Using PBEsol in Quantum ESPRESSO 7.5, I looked for the biaxial strain in its plane at which the mean nearest-neighbour distance of ZrHfS4 (single layer) equals 2.537 Å to within 0.001 Å. Only the following settings could be computed: 0, +0.75, +1.5 and +3 %.

The first calculation, at +3 %, comes out at 2.559 Å. So far the value was too high. It is well established that stretching a crystal usually moves its atoms apart, so the next setting to try was +0.75 %, and it gave 2.542 Å. Fitting a straight line to the last two runs points to about +0.09 %. The nearest setting, 0 %, gives 2.537 Å. That meets the target: at 0 %, the value is 2.537 Å, after three runs in total.